For Ba2ZrPbO6 (P4/mmm), we vary the strain along [110] under uniaxial stress and calculate the uniaxial stress with PET-OMat-S+D3(BJ) in UPET until it meets -3.8 GPa, within 0.4 GPa. We can run calculations only at -2, -1, +1 and +2 %.

The search begins at -1 %, with a result of -1.9 GPa. The current result is too high, and more stretching needs more tensile stress. The next run therefore uses -2 % and yields -3.9 GPa. With the result inside the tolerance around the target of -3.8 GPa, the search finishes after two runs.